Using PBEsol in VASP, I searched for the strain along [11-20] under uniaxial stress at which Li2TaNbO6 (R3) has a volume per atom of 10.35 Å³, to within 0.01 Å³. The available runs cover -4.5, -3, -1.5 and 0 % and nothing in between.

The run at 0 % comes out at 10.51 Å³. With the value too high, I used what is known from physics: stretching a crystal usually gives it more volume. That pointed me to -1.5 %, and the run gave 10.43 Å³. A straight line through the last two runs reaches the target at about -3.0 %. The nearest setting available is -3 %, which gives 10.34 Å³. That is close enough, so no further runs were needed.